Screening of crystals that contain chlorine for a target effective electron mass

Among 10 crystals that contain chlorine, one with an effective electron mass of 0.28 mₑ, within 0.01 mₑ, is to be found. Candidates are calculated one at a time with PBE in FLEUR MaX-R8.1.

Known band gap of the candidates, from previous calculations:

<table>
<tr><th>candidate</th><th>structure</th><th>band gap (eV)</th></tr>
<tr><td>SnPbCl4</td><td>R-3m</td><td>3.00</td></tr>
<tr><td>KTlCl2</td><td>P-3m1</td><td>3.70</td></tr>
<tr><td>Cs2CdCl2F2</td><td>I4/mmm</td><td>3.44</td></tr>
<tr><td>Ag2ClF</td><td>P4/mmm</td><td>0.34</td></tr>
<tr><td>NaLiAg8Cl10</td><td>P-1</td><td>1.39</td></tr>
<tr><td>Na2HCl</td><td>R-3m</td><td>3.97</td></tr>
<tr><td>Cs5ICl4</td><td>P4/mmm</td><td>4.05</td></tr>
<tr><td>Rb3BrCl2</td><td>P-3m1</td><td>4.45</td></tr>
<tr><td>BaCl2</td><td>fluorite</td><td>5.51</td></tr>
<tr><td>InAgPCl</td><td>P3m1</td><td>0.83</td></tr>
</table>

Earlier results for crystals that contain chlorine show that those with a larger band gap mostly have a larger effective electron mass. This was used to guide the choice.

The first candidate is InAgPCl, with an effective electron mass of 0.11 mₑ.

Below target, so the next candidate has a larger band gap: SnPbCl4 at 3.00 eV, giving 0.50 mₑ.

A straight line through the last two points meets the target at a band gap of about 1.78 eV. NaLiAg8Cl10 is taken as nearest, at 1.39 eV, and gives 0.30 mₑ.

No crystal was found after three runs. A band gap between 0.83 eV and 1.39 eV is indicated by the results and by the rule that guided the search. No untried candidate lies in this interval. The nearest value obtained was 0.30 mₑ, for NaLiAg8Cl10.